# Selecting from crystals of space group Cmc2_1 by effective hole mass

The question is which of 13 crystals of space group Cmc2_1 reaches an effective hole mass of 0.52 mₑ, within 0.10 mₑ. We answer it by calculating one candidate after the other with r2SCAN in GPAW 26.7.0.

The minimum direct gap of each candidate is known from earlier calculations and is listed below.

```
candidate	minimum direct gap (eV)
Na2GeO3	4.1
BaSrHgP2	0.7
BaSrZnP2	1.1
Zn2CdS3	2.3
K2S3	1.7
Mg2PbSe2S	2.8
Zn2CdTe3	1.6
Mg2HgSe2S	2.1
Si2N2O	5.7
MgZnCd2O4	1.0
Zn2CdSe3	1.6
Ge2N2O	3.5
RbKTe3	0.9
```

We let earlier results for crystals of space group Cmc2_1 guide the choice. In those, a larger minimum direct gap mostly came with a larger effective hole mass.

1. We begin with Zn2CdTe3, for which the calculation gives 0.27 mₑ.
2. The value lies below the target. Moving to a larger minimum direct gap, we calculate Mg2HgSe2S, whose minimum direct gap is 2.1 eV, and get 0.52 mₑ.

That is close enough to the target of 0.52 mₑ, so this crystal is our answer.